### Screening of crystals that contain hafnium for a chosen elastic constant C11

I wanted to find which of 9 crystals that contain hafnium has an elastic constant C11 of 297 GPa, within 10 GPa, calculating the elastic constant C11 for one candidate at a time with PET-OMat-S in UPET 0.3.1.

I start from the formation energy of the candidates, which earlier calculations have already determined. The values are listed below.

```
candidate           formation energy (eV/atom)
HfPtRuSi2 (I-4m2)                      -0.7835
ZrHf2C2N (P3m1)                        -1.3156
HfTi6C7 (R-3m)                         -0.8641
SrHfSb2 (R-3m)                         -0.7192
Hf4CN3 (I4/mmm)                        -1.6480
Hf4CN2 (I-4m2)                         -1.3716
Hf3Ge3N8 (P-6)                         -0.7546
Hf3TiNb2N6 (P-3m1)                     -1.5317
Hf2TiNb2N5 (R3m)                       -1.4701
```

To choose among the candidates, I rely on earlier results for crystals that contain hafnium, which show that those with a higher formation energy mostly have a lower elastic constant C11. My first calculation was for Hf3Ge3N8. It gave 190 GPa. Since the value falls short of the target, I took HfPtRuSi2, whose formation energy is lower at -0.7835 eV/atom. The result was 291 GPa. That matches the target of 297 GPa within the tolerance, so this is the crystal I was after.